We searched for the share of Ru replaced by Ni that brought the volume per atom of AlRu (CsCl type) to 12.38 Å³, to within 0.07 Å³, using r2SCAN calculations in the unnamed code. Only a fixed set of settings was available for the simulations: 0, 25, 50, 75 and 100 %.

At 75 %, the starting point, the result was 12.16 Å³. That was too low, and a single run could not show which way to go, so a second run followed at 100 %. It gave 11.74 Å³. Moving away from the target prompted a turn to 50 %, giving 12.50 Å³. The target of 12.38 Å³ lay between the results for 50 % and 75 %, two neighbouring settings, but neither came within the tolerance. The closer of the two was 50 %, at 12.50 Å³. A straight line between the two results reached the target at about 59 %.